## Finding a crystal with a chosen maximum zone-centre phonon frequency without LO shift among crystals of three elements

Among 10 crystals of three elements, one with a maximum zone-centre phonon frequency without LO shift of 215.79 cm⁻¹ (tolerance 20.00 cm⁻¹) is sought. Candidates are calculated one after the other with PET-OMat-S in UPET 0.3.1. The table below gives the mean nearest-neighbour distance of the candidates, as obtained in earlier calculations.

```
candidate         mean nearest-neighbour distance (Å)
In4AsP3 (Amm2)                                 2.5920
MgFeSe2 (Cm)                                   2.5011
LiGaO2 (R-3m)                                  2.0605
Cd2SbCl (R-3m)                                 2.9909
Al12CuIr3 (Pmm2)                               2.5148
Hf3MoN2 (Amm2)                                 2.1447
Sc2AlP3 (Immm)                                 2.5767
Ge5Sn2C (P3m1)                                 2.4176
Au3PdSn (P3m1)                                 2.7641
Zr4CN3 (I4/mmm)                                2.3010
```

In earlier results for crystals of three elements, crystals with a larger mean nearest-neighbour distance were mostly found to have a lower maximum zone-centre phonon frequency without LO shift. This is taken into account when selecting the next candidate.

The search begins with Ge5Sn2C. Its calculated maximum zone-centre phonon frequency without LO shift is 509.32 cm⁻¹. Since the value is too high, the next candidate is Au3PdSn, with a larger mean nearest-neighbour distance of 2.7641 Å. Its result is 151.00 cm⁻¹. Following a straight line through the last two results, the target should lie near a mean nearest-neighbour distance of 2.7014 Å. The closest remaining candidate, In4AsP3 at 2.5920 Å, gives 303.26 cm⁻¹. The search was stopped after three runs. Its rule, together with the values obtained, points to a mean nearest-neighbour distance somewhere between 2.5920 Å and 2.7641 Å, and no untried candidate lies there. The closest result was the one for Au3PdSn, which gave 151.00 cm⁻¹.